Here we search 13 crystals of space group P-6m2 that contain nitrogen for a density of 3.764 g/cm³, to within 0.300 g/cm³. Each candidate is calculated in turn with LDA, using GPAW.

For every candidate, the mean atomic mass is known in advance, as the table shows.

| candidate | mean atomic mass (u) |
|---|---|
| HfCrN2 | 65 |
| InN | 64 |
| ZrTiN2 | 42 |
| GaBPN | 31 |
| TiTaN2 | 64 |
| Y5GaN6 | 50 |
| B3AsN2 | 23 |
| ZnSiN2 | 30 |
| Sc5GaN6 | 32 |
| Sc2BrNF2 | 37 |
| AlBSbN | 43 |
| TaRu2N3 | 71 |
| Al2PN | 25 |

Previous results for crystals of space group P-6m2 that contain nitrogen point to a simple pattern. Where the mean atomic mass is higher, the density is mostly higher as well, and the search follows that.

1. First up is Y5GaN6, which gives 5.343 g/cm³.
2. Above target. Next is AlBSbN, chosen for its lower mean atomic mass (43 u), and it gives 3.783 g/cm³.

That matches 3.764 g/cm³ closely enough, so this crystal is the one.